We calculate the density of Ga2PN (Pmn2_1) with PBEsol in VASP 6.6.1 at several values of the share of Ga replaced by Al, and stop when it reaches 3.38 g/cm³ within 0.10 g/cm³. We restrict the search to 0, 25, 50, 75 and 100 %, since the setup allows runs at these settings only.

The first run, at 50 %, gives 3.88 g/cm³.

This is too high, and one run does not show which way to go, so we make a second run at 0 %. It gives 5.01 g/cm³.

A straight line through the last two runs reaches the target at about 72 %. The nearest available setting is 75 %, and it gives 3.36 g/cm³.

This lies within the tolerance, and the search closes after three runs.